# How the biaxial strain in the (001) plane can bring WSi2 (I4/mmm) to a wanted mean nearest-neighbour distance

Using SIESTA with WC, runs at several settings were made to find the biaxial strain in the (001) plane at which the mean nearest-neighbour distance of WSi2 (I4/mmm) is 2.5604 Å, within 0.0020 Å. Only the settings -3.6, -2.4, -1.2 and 0 % were available for the runs.

At 0 %, the first calculation gives 2.6047 Å. Physics gives a clear hint here: stretching a crystal usually moves its atoms apart. With the value too high, the next setting to try was -2.4 %, and it produced 2.5781 Å.

Drawing a straight line through the last two results, the target would be reached at about -4.0 %. The closest setting available is -3.6 %, and it gives 2.5598 Å. As this falls within the allowed deviation from 2.5604 Å, the search stopped here, having taken three runs in total.